## Finding the biaxial strain in the (001) plane that gives ZrCu (CsCl type) a chosen density

For ZrCu (CsCl type), the density is to reach 7.36 g/cm³, within 0.01 g/cm³. The biaxial strain in the (001) plane needed for this is found with CHGNet 0.3.0 calculations in the chgnet package. Values can be obtained at -1.5, -0.75, 0, +0.75 and +1.5 %, but not in between.

The first setting is -0.75 %. It gives 7.33 g/cm³. The result so far is too low. Since stretching a crystal usually lowers its density, the next setting is -1.5 %. It gives 7.36 g/cm³. The result is close enough to the target. The search took two runs.